## Selection among films with (0001) faces by band gap

The task is to find which of 9 films with (0001) faces has a band gap of 1.2 eV, within 0.1 eV. The band gap is calculated for one candidate at a time with LDA in CP2K 2026.2. For each candidate, the mean nearest-neighbour distance from earlier calculations is given in the following table.

```
candidate        crystal structure                     film  mean nearest-neighbour distance (Å)
Ga2O3(0001)                   R-3c                    9.0 Å                               1.8709
Al2S3(0001)                   R-3c                   10.9 Å                               2.3271
SbAs(0001)                       –   7 Å, As at the surface                               2.8058
SnSb(0001)                       –   7 Å, Sn at the surface                               2.8396
In3Sn2(0001)                     –  14 Å, Sn at the surface                               3.1806
B6P(0001)                     R-3m                    7.9 Å                               1.7121
Cu6Ag2SO3(0001)                  –   12 Å, S at the surface                               1.9090
Y(0001)                        hcp                    8.4 Å                               3.3875
Si3N4(0001)                 P6_3/m                    7.3 Å                               1.6658
```

Within films with (0001) faces, earlier results associate a larger mean nearest-neighbour distance mostly with a smaller band gap, which guides the choice.

For the first candidate, Y(0001), the band gap comes out as 0.0 eV.

Since the value falls short of the target, the search moves to a smaller mean nearest-neighbour distance and takes SbAs(0001) (2.8058 Å). Its result is 0.0 eV.

With the value too low, the next choice is Cu6Ag2SO3(0001), whose mean nearest-neighbour distance of 1.9090 Å is smaller. The calculation gives 1.0 eV.

From the last two results, a linear estimate locates the target at a mean nearest-neighbour distance of about 1.7296 Å. B6P(0001), at 1.7121 Å, is the closest candidate left and gives 1.1 eV.

With this result the target of 1.2 eV is met within the tolerance, and the search among the crystals ends here.